The question is which of 12 films with (110) faces reaches a minimum direct gap of 2.62 eV, with a tolerance of 0.20 eV. Candidates are calculated individually with PBEsol in the unnamed plane-wave code.

Earlier calculations give the mean nearest-neighbour distance for every candidate, as shown in the following table.

| candidate | crystal structure | film | mean nearest-neighbour distance (Å) |
|---|---|---|---|
| K2O(110) | antifluorite | 4.5 Å | 2.54 |
| AlGaInSb2P(110) | C222_1 | 17.2 Å | 2.56 |
| CdSiP2(110) | I-42d | 10.0 Å | 2.30 |
| SnSiO4(110) | C222_1 | 5.1 Å | 1.70 |
| K2SiF6(110) | Fm-3m | 5.7 Å | 1.92 |
| K2NaAlF6(110) | Fm-3m | 8.6 Å | 2.02 |
| BaSrBiCl(110) | P4/mmm | 9.9 Å | 3.22 |
| AlP(110) | zinc blende | 9.7 Å | 2.34 |
| Ca3CdO4(110) | P4/mmm | 4.8 Å | 2.30 |
| Sn3TeSe3S2(110) | – | 8 Å, Te at the surface | 2.59 |
| AlGaInP3(110) | C222_1 | 15.9 Å | 2.37 |
| Mg3Zn2O5(110) | I4/mmm | 6.4 Å | 2.10 |

The candidates are films with (110) faces. For such films with (110) faces, earlier results link a larger mean nearest-neighbour distance with a smaller minimum direct gap in most cases. The choice relies on this link.

The first calculation, for AlGaInSb2P(110), yields a minimum direct gap of 0.77 eV.

The value falls short of the target, so the search moves to a smaller mean nearest-neighbour distance. CdSiP2(110), at 2.30 Å, gives 1.06 eV.

Below target. Next is K2NaAlF6(110), chosen for its smaller mean nearest-neighbour distance (2.02 Å), with the result 5.50 eV.

Since the value is above the target, a crystal with a larger mean nearest-neighbour distance is chosen next. This is Mg3Zn2O5(110) (2.10 Å), which gives 2.67 eV.

The result matches the target of 2.62 eV within the tolerance, so this crystal is the one sought.